**A search of crystals that contain niobium for a chosen formation energy**

The question is which of 13 crystals that contain niobium has a formation energy of -0.82 eV/atom, within 0.06 eV/atom. The formation energy is calculated with PET-MAD-S 1.6 in UPET, one candidate at a time. For each candidate the mean nearest-neighbour distance is already known from earlier calculations, and these values are collected in the following table.

| candidate | structure | mean nearest-neighbour distance (Å) |
|---|---|---|
| Ti3Nb2V2N7 | R3m | 2.099 |
| Ca4NbPS8 | C2/m | 2.511 |
| NbZn | P4/mmm | 2.813 |
| TaNbSi2 | R-3m | 2.553 |
| TaNbC2 | Pm | 2.224 |
| Ta2NbSi6 | C2/m | 2.650 |
| Nb2WCN2 | C2 | 2.210 |
| ZrNbGe4 | F222 | 2.682 |
| NbMo | Cmme | 2.732 |
| NbVPC | P-6m2 | 2.233 |
| TaNb6P7 | R-3m | 2.489 |
| Nb3V2CN4 | Amm2 | 2.161 |
| NbAg7 | Im-3m | 2.836 |

Earlier results for crystals that contain niobium show that those with a larger mean nearest-neighbour distance mostly have a higher formation energy, and this guides the choice of candidates.

The crystal Nb3V2CN4 comes first, and its formation energy turns out to be -1.14 eV/atom.

To bring the result up, a crystal with a larger mean nearest-neighbour distance is needed, and NbVPC, with a mean nearest-neighbour distance of 2.233 Å, gives -0.83 eV/atom.

The value is close enough to the target of -0.82 eV/atom, so the search ends with this crystal.